# Density of CsKHfF6 (P3m1) as a function of biaxial strain in the (0001) plane

We want the biaxial strain in the (0001) plane that brings the density of CsKHfF6 (P3m1) to 4.959 g/cm³. A deviation of up to 0.010 g/cm³ is accepted. The runs use PBEsol, in VASP 6.6.1. The available settings are -2.4, -1.2, 0, +1.2 and +2.4 %. No others can be run.

To begin, we take +1.2 %. This yields 4.762 g/cm³.

The current value is too low. It is known that stretching a crystal usually lowers its density. This points towards 0 %, which gives 4.830 g/cm³.

Fit a straight line to the last two points. It meets the target at about -2.3 %. So the next run is at -2.4 %, the nearest setting, and gives 4.958 g/cm³.

The target is met, so the search finishes.